At which share of Hg replaced by Cd does the Poisson's ratio of HgSe (zinc blende) reach 0.3766, within 0.0020? This is answered by calculations with WC in SIESTA. The admissible settings are 0, 25, 50, 75 and 100 %, and no values between them are computed.

We begin at 25 %, which yields 0.4004. This is too high. One run does not show which direction to take, so a second run is made at 0 %, giving 0.4069. The value moved away from the target, so the direction is reversed. At 75 % the result is 0.3908. The last step went in the right direction but not far enough. The next run is at 100 %, further on, and gives 0.3764. This agrees with the target of 0.3766 to within the tolerance, which ends the search after four runs.